Using PBE in Quantum ESPRESSO, I searched for the shear strain between [11-20] and [0001] at which LaTaPb2O6 (R-3) has a band gap of 2.77 eV, within 0.01 eV. The available runs are at 0, +1.2, +2.4 and +3.6 %, and computing at any other setting was not possible.

A first run at +1.2 % yields 2.82 eV. Since the value is too high and a single point gives no direction, I tried +3.6 % next, which gives 2.73 eV. A straight line through the last two runs reaches the target at about +2.5 %. The nearest available setting is +2.4 %, which gives 2.77 eV. That matches 2.77 eV within tolerance, so the search is done.